### The band gap of crystals of space group Pmn2_1: a search for a set value

Which of 13 crystals of space group Pmn2_1 has a band gap of 1.418 eV, within 0.060 eV? We calculate the band gap for one candidate at a time, with PBE+D3(BJ) in Quantum ESPRESSO 7.5.

We already have the formation energy for all candidates from earlier calculations. They are listed below.

| candidate | formation energy (eV/atom) |
|---|---|
| HgSO4 | −1.06 |
| AgSbBr2F2 | −1.28 |
| Al2PCl | −0.58 |
| CuSbBr2F2 | −1.15 |
| SnO | −1.22 |
| Sb2SeSI2 | −0.51 |
| Sn2BrN | −0.27 |
| Bi2S2ICl | −0.72 |
| AlAuSe2 | −0.35 |
| In2NCl | −0.18 |
| In2PBr | −0.33 |
| Sb2TeSI2 | −0.44 |
| Sb2S2IBr | −0.58 |

Earlier results hold a useful hint for crystals of space group Pmn2_1. Those with a higher formation energy tend to have a smaller band gap. So the formation energy guides the search.

The first candidate is Sb2S2IBr. Its band gap comes out as 1.709 eV. This lies above the target. So we move to a higher formation energy. Sb2TeSI2 has −0.44 eV/atom and gives 0.958 eV. The straight line through the last two results reaches the target at a formation energy of about −0.53 eV/atom, and Sb2SeSI2 (−0.51 eV/atom) is closest among those left. It gives 1.431 eV. The result is close enough to 1.418 eV, and the search stops here.